This section determines, by PET-OMat-S+D3(BJ) calculations in UPET 0.3.1, the biaxial strain in the (001) plane that brings the density of Sr2HfTiO6 (Amm2) to 6.401 g/cm³ with a tolerance of 0.020 g/cm³. Only the settings -1.5, 0, +1.5 and +3 % are available for these runs.

The first run, at 0 %, gives 6.285 g/cm³. It is known that stretching a crystal usually lowers its density. With the present value too low, the search therefore moves to -1.5 %, which returns 6.402 g/cm³. This falls within tolerance, so the search is complete after two runs.